## Target Young's modulus in crystals of space group P4/mmm that contain carbon

The task is to identify which of 12 crystals of space group P4/mmm that contain carbon has a Young's modulus within 10.00 GPa of 163.01 GPa, calculating the Young's modulus with PET-OMat-S in UPET for one candidate at a time.

Earlier calculations give the formation energy of each candidate, listed below.

\begin{tabular}{lr}
\hline
candidate & formation energy (eV/atom) \\
\hline
Cr2Cu2C & 0.52 \\
Mn6ZnAgC2 & -0.01 \\
HfTa3C4 & -0.75 \\
Ni2CN & 0.82 \\
TaMoC2 & -0.25 \\
Ni7CuC2 & 0.22 \\
Mn6AlAgC2 & -0.10 \\
Ta3NbC4 & -0.61 \\
Mg6Zn2CN & -0.10 \\
HfCrC2 & -0.21 \\
Mn6AlNiC2 & -0.12 \\
ZrCrCN & -0.59 \\
\hline
\end{tabular}

Earlier results for crystals of space group P4/mmm that contain carbon show that those with a higher formation energy mostly have a lower Young's modulus. This guides the choice of candidates.

1. We start with Ni7CuC2: 175.29 GPa.
2. Above target, so the search moves to Cr2Cu2C, with a higher formation energy (0.52 eV/atom), and obtains 209.71 GPa.
3. Against expectation, Cr2Cu2C moves the result away from the target. The formation energy is therefore not the only factor, and further candidates follow. Since the value is above the target, the next candidate has a higher formation energy: Ni2CN at 0.82 eV/atom, giving 168.92 GPa.

This value matches the target of 163.01 GPa within the tolerance, so the search ends with this crystal.